Calculations with PBEsol in VASP 6.6.1, done one candidate at a time, were used to find which of 15 crystals that contain molybdenum has a formation energy of -1.42 eV/atom, within 0.08 eV/atom. The table lists the mean nearest-neighbour distance for each candidate, from previous calculations.

| candidate | structure | mean nearest-neighbour distance (Å) |
|---|---|---|
| V3Mo2 | R-3m | 2.59 |
| ReMo3 | P4/mmm | 2.70 |
| MnWMoB2 | Cmmm | 2.13 |
| MoSb | WC type | 2.71 |
| La2MoO6 | P-31m | 2.04 |
| VMoC | P3m1 | 2.04 |
| WMoSi2Ge2 | Amm2 | 2.62 |
| Zr3Mo2 | R-3m | 2.74 |
| Zr2MoN3 | P-3m1 | 2.22 |
| W4Mo | R-3m | 2.73 |
| WMoO5 | Cmcm | 1.87 |
| TaWMo2P4 | P3m1 | 2.40 |
| ZrTi2MoS8 | C2/m | 2.42 |
| NbCo10Mo | R-3 | 2.44 |
| NbAlMo | P3m1 | 2.71 |

For crystals that contain molybdenum, previous results show a trend: larger mean nearest-neighbour distance, mostly higher formation energy. The choice of candidates follows it. First candidate: ReMo3, with a formation energy of 0.03 eV/atom. Too high, so next a crystal with a smaller mean nearest-neighbour distance: Zr2MoN3 (2.22 Å), which gives -1.41 eV/atom. That is close enough to -1.42 eV/atom to be within the tolerance, so this crystal is the one sought.